### Selecting from crystals of space group R32 by minimum direct gap

Which of 9 crystals of space group R32 has a minimum direct gap of 3.9 eV, within 0.3 eV? We calculate the minimum direct gap for one candidate at a time, with mBJ in VASP. The geometries are those relaxed with PBEsol, not with the method used for the values. Each candidate comes with a known mean atomic mass, listed below.

```
candidate   mean atomic mass (u)
ZnSnO3                        46
BaZrAl2O6                     38
YSc2InO6                      39
KBe2BO3F2                     17
CsLiNb2O6                     42
CsBe2BO3F2                    28
RbBe2BO3F2                    22
ScInO3                        42
AlInO3                        38
```

For crystals of space group R32, earlier results link the two properties: when the mean atomic mass is higher, the minimum direct gap is mostly smaller. We choose candidates with this in mind. The search begins with ZnSnO3, at a minimum direct gap of 2.9 eV. Below the target. Next comes CsLiNb2O6, with a lower mean atomic mass of 42 u. It gives 2.3 eV. The rule of thumb fails for CsLiNb2O6. Its value moves the wrong way. The mean atomic mass explains only part of the trend. The search continues. We need a higher value, so we move to a lower mean atomic mass. BaZrAl2O6 has 38 u and gives 3.8 eV. This crystal meets the target. No further calculation is needed.